## Pressure as a control on the minimum direct gap of HfSiO4 (I4_1/amd)

We ask at which pressure the minimum direct gap of HfSiO4 (I4_1/amd) reaches 9.069 eV, within 0.020 eV, and answer with GLLB-SC calculations in GPAW. The structures come from an earlier relaxation with PBEsol. We restrict the search to 0, 3, 6 and 12 GPa, since these are the only settings at which a run is possible.

Our first setting is 0 GPa. It gives 8.950 eV. Our first choice is the setting at one end of the range, and the result is too low. Only one side is left to search. We continue with 6 GPa, which gives 9.165 eV.

We fit a straight line to the last two runs and read off about 3.3 GPa. The run at 3 GPa, nearest to that, gives 9.061 eV. We are now within the tolerance, so no further run is needed. The search takes three runs in total.